### A target minimum direct gap among crystals of four elements

optB88-vdW calculations in VASP 6.6.1 are run on 11 crystals of four elements, one at a time, until one shows a minimum direct gap of 2.957 eV within 0.200 eV. The calculations start from structures that had already been relaxed with r2SCAN+D3(BJ). The mean atomic mass of each candidate is already known:

| candidate | structure | mean atomic mass (u) |
|---|---|---|
| NaHf2HO5 | Cm | 51.2 |
| Al2Ga6TeSe7 | P3m1 | 72.0 |
| La2SeCl2F2 | R-3m | 66.5 |
| AlB3AsN3 | Pmm2 | 22.0 |
| SnH9C3Br | P2_1/m | 17.4 |
| NaTi2HO5 | Cm | 22.2 |
| Zr2Hf3Se7S3 | P3m1 | 91.1 |
| SnH9C3I | P2_1/m | 20.8 |
| SnH9C3Cl | P2_1/m | 14.2 |
| SeC2S2N2 | Pnma | 27.9 |
| InB3AsN3 | Pmm2 | 33.0 |

Earlier results for crystals of four elements show that those with a higher mean atomic mass mostly have a smaller minimum direct gap. This guides the choice.

La2SeCl2F2 is calculated first and gives 2.606 eV. The last result is below the target, so NaHf2HO5 follows, whose mean atomic mass of 51.2 u is lower. It yields 2.976 eV. The result meets the target, so this crystal ends the search.